Using GPAW with PBE, we search for the thickness of a film with (110) faces at which the work function of Al2Cu (Immm) comes to 4.14 eV within 0.01 eV. Runs can be carried out at 4.5, 6.8, 9 and 11.3 Å but not in between or beyond these settings.

The search begins at 11.3 Å, with a result of 4.01 eV. Next came 9 Å, which gave 4.03 eV. It was chosen because the first run, made at the outermost setting, had produced a value that was too low, leaving only the settings on one side.

Going the right way, but not yet far enough, we take the next run at 4.5 Å and obtain 4.27 eV. The target is now enclosed by the results at 4.5 Å and 9 Å. Trying 6.8 Å, which lies between them, gives 4.13 eV. This is close enough to the target of 4.14 eV, within the tolerance, and the search ends after four runs.